A crystal with a chosen maximum zone-centre phonon frequency without LO shift among crystals that contain indium

The task is to find which of 11 crystals that contain indium has a maximum zone-centre phonon frequency without LO shift of 187 cm⁻¹, within 20 cm⁻¹. The maximum zone-centre phonon frequency without LO shift is calculated for one candidate at a time, with MACE-MPA-0 in MACE. The bulk modulus of every candidate is known from earlier calculations. It is listed below.

| candidate | structure | bulk modulus (GPa) |
|---|---|---|
| Sc2GaInSe6 | R3 | 57.2 |
| Na2In2SeO3 | Imm2 | 52.8 |
| In2CdGeO6 | P-6m2 | 81.2 |
| In2Ni2CuAg | Amm2 | 84.2 |
| GaInBP3 | Cm | 76.5 |
| AlIn2SbP2 | Imm2 | 62.2 |
| Sc3Ga2InN6 | Cm | 194.7 |
| Th2InH4 | I4/mcm | 100.4 |
| InAu2Sn2Pb | R3m | 56.3 |
| AlIn5Ni3 | P3m1 | 73.6 |
| ScZn3InO6 | R3m | 129.4 |

The candidates are crystals that contain indium. For such crystals that contain indium, earlier results link a higher bulk modulus with a higher maximum zone-centre phonon frequency without LO shift in most cases. The choice relies on this link. ScZn3InO6 is calculated first. Its maximum zone-centre phonon frequency without LO shift is 609 cm⁻¹. That is too high. The next candidate has a lower bulk modulus. It is AlIn5Ni3, with a bulk modulus of 73.6 GPa. It gives 199 cm⁻¹. It matches the target of 187 cm⁻¹. The search stops after two runs.